**Finding the pressure at which WP2 (Cmc2_1) reaches a target shortest interatomic distance**

The task is to find the pressure at which WP2 (Cmc2_1) has a shortest interatomic distance of 2.151 Å, to within 0.001 Å. Calculations with PBEsol, performed in the unnamed plane-wave code, provide the answer. Runs are available at 0, 0.3, 0.7, 1.5 and 3 GPa and at no other settings.

Starting at 0 GPa, the value comes out as 2.161 Å. The value obtained so far is too high. Since pressure usually brings the atoms closer together, the next run uses 0.7 GPa, which gives 2.159 Å.

A straight line through the last two runs reaches the target at about 3.50 GPa. The nearest available setting is 3 GPa, which gives 2.152 Å. The result falls within the tolerance, and the search stops after three runs.

A complete list of the runs, given in the order in which they were performed, appears in the table below.

| pressure (GPa) | shortest distance (Å) |
|---|---|
| 0 | 2.161 |
| 0.7 | 2.159 |
| 3 | 2.152 |